# Finding the pressure that gives MgF2 (rutile) a target density

Goal: the pressure at which MgF2 (rutile) has a density of 3.27 g/cm³, within 0.01 g/cm³. Calculations with PET-MAD-S 1.6 in UPET. The settings are limited to 0, 2.5, 5 and 10 GPa.

At 0 GPa the result is 3.19 g/cm³. Value too low. Because pressure raises the density, the search moves to 2.5 GPa. Result: 3.27 g/cm³. This lies within tolerance. No further runs are needed.